## Pressure required for a given lattice parameter a of Sc2AlP3 (P-6m2)

Calculations with r2SCAN in VASP are used to find the pressure that gives Sc2AlP3 (P-6m2) a lattice parameter a of 3.60 Å, with a tolerance of 0.01 Å. Runs are available at 0, 2.5, 5, 7.5 and 10 GPa and at no intermediate or further settings.

At 0 GPa, the first calculation gives 3.68 Å. It is known that pressure usually shortens the lattice parameters. With the current value too high, this points to 5 GPa as the next setting. The run gave 3.62 Å. A straight line through the last two runs reaches the target at about 6.7 GPa. The nearest available setting is 7.5 GPa, which gives 3.60 Å. This is within the tolerance, so the search ends after three runs.